## Adjusting the biaxial strain in the (0001) plane to reach a wanted band gap in ScAlN2 (P3m1)

The band gap of ScAlN2 (P3m1) depends on the biaxial strain in the (0001) plane. We look for the biaxial strain in the (0001) plane at which it equals 3.080 eV, within 0.020 eV. All runs use PBEsol in Quantum ESPRESSO 7.5. Runs are possible only at the settings -4.5, -3, -1.5 and 0 %.

We begin at 0 %. The result is 3.263 eV. The first setting lies at the end of the range. Its value is too high. So the search continues on the one side that is left, with -3 %. This gives 2.919 eV. From the last two points, a straight line predicts the target at roughly -1.6 %. We choose -1.5 %, which is closest. The result is 3.079 eV. The result agrees with the target 3.080 eV within the tolerance. We stop after three runs.

The table below lists all runs described above. They appear in the order in which they were made.

```
strain (%)  band gap (eV)
0                   3.263
-3                  2.919
-1.5                3.079
```